Of 12 crystals that contain potassium, one is sought whose formation energy is -1.32 eV/atom, within 0.10 eV/atom. Runs use SevenNet-0 in SevenNet 0.13.0, one candidate after another.

Each candidate has a known volume per atom from earlier calculations. They are as follows.

```json
[
  {"candidate": "K2LiF6", "structure": "P-62m", "volume per atom (Å³)": 14.59},
  {"candidate": "K2CaSiO4", "structure": "I-42m", "volume per atom (Å³)": 16.67},
  {"candidate": "K2Ba3Sr3", "structure": "R3m", "volume per atom (Å³)": 59.81},
  {"candidate": "K2BaGeO4", "structure": "I-4", "volume per atom (Å³)": 20.98},
  {"candidate": "K3TaNb2O9", "structure": "P4mm", "volume per atom (Å³)": 13.48},
  {"candidate": "K2ReICl5", "structure": "I4mm", "volume per atom (Å³)": 31.67},
  {"candidate": "K2NaP", "structure": "P6_3mc", "volume per atom (Å³)": 32.48},
  {"candidate": "K2SiSnCO7", "structure": "P2_1/m", "volume per atom (Å³)": 16.20},
  {"candidate": "KLaTi2O6", "structure": "Pmm2", "volume per atom (Å³)": 12.36},
  {"candidate": "KBe2BO3F2", "structure": "R-3c", "volume per atom (Å³)": 12.30},
  {"candidate": "K5AuCO", "structure": "R3m", "volume per atom (Å³)": 36.06},
  {"candidate": "Cs3KP2O6F2", "structure": "Pmn2_1", "volume per atom (Å³)": 20.77}
]
```

Among crystals that contain potassium, a larger volume per atom has mostly gone with a higher formation energy in earlier results. The search uses this as a guide, within crystals that contain potassium. The first candidate is K3TaNb2O9, with a formation energy of -2.55 eV/atom. Too low. The next candidate should have a larger volume per atom, so K2ReICl5 (31.67 Å³) is tried. It gives -1.26 eV/atom. This crystal is the one sought. The search is complete after two runs.